**Screening crystals that contain phosphorus for a given value of static permittivity**

The static permittivity of 8 crystals that contain phosphorus is calculated one by one with r2SCAN in the unnamed code until one comes within 0.10 of 9.66. The following table lists the minimum direct gap of each candidate, taken from earlier calculations.

```json
[
  {"candidate": "Cd2SiSnP4", "structure": "I-4", "minimum direct gap (eV)": 1.577},
  {"candidate": "B4AsP3", "structure": "R3m", "minimum direct gap (eV)": 2.978},
  {"candidate": "Ga4AsP3", "structure": "R3m", "minimum direct gap (eV)": 1.670},
  {"candidate": "AlIn3P4", "structure": "P-43m", "minimum direct gap (eV)": 1.687},
  {"candidate": "Al4AsP3", "structure": "R3m", "minimum direct gap (eV)": 2.628},
  {"candidate": "Ga2AsP", "structure": "Cm", "minimum direct gap (eV)": 1.603},
  {"candidate": "AlP", "structure": "zinc blende", "minimum direct gap (eV)": 3.908},
  {"candidate": "GaP", "structure": "wurtzite", "minimum direct gap (eV)": 1.740}
]
```

Since earlier results for crystals that contain phosphorus show that those with a larger minimum direct gap mostly have a lower static permittivity, the minimum direct gap of each candidate offered a guide to where its static permittivity would lie. The search starts with B4AsP3, which gives a static permittivity of 8.97. The result is too low. Turning to a smaller minimum direct gap, the next candidate is Al4AsP3 (2.628 eV), which gives 9.67. The search ends here, as this crystal is the one that was looked for.